Selecting the strain along [110] under uniaxial stress for a given volume per atom in SrTiO3 (cubic perovskite)

At which strain along [110] under uniaxial stress does the volume per atom of SrTiO3 (cubic perovskite) come to 11.947 Å³, within a tolerance of 0.008 Å³? Calculations with r2SCAN+rVV10, carried out in VASP 6.6.1, are used to answer this. Runs were possible at -0.8, 0, +0.8 and +1.6 % only, and the discussion below is confined to these settings.

As a starting point, the calculation at 0 % gives 11.900 Å³. At +0.8 %, the calculation gives 11.951 Å³. This setting was selected because the preceding value was too low and because stretching a crystal usually gives it more volume. This lies within the tolerance, and the search therefore ends after two runs.